We look for the strain along [100] under uniaxial stress that brings the transverse strain of ZrMo2O8 (C2/c) to 1.15 %, with a tolerance of 0.10 %. Each run uses SevenNet-0 in SevenNet 0.13.0. Only the settings -2, -1, +1 and +2 % are available for runs.

At +1 %, the first calculation yields -0.53 %. The current value is too low. From physics we know that a crystal that is stretched in one direction usually shrinks across it, so -2 % is the sensible next choice. It yields 1.11 %. With 1.11 % at -2 %, the target is met, and the search ends after two runs.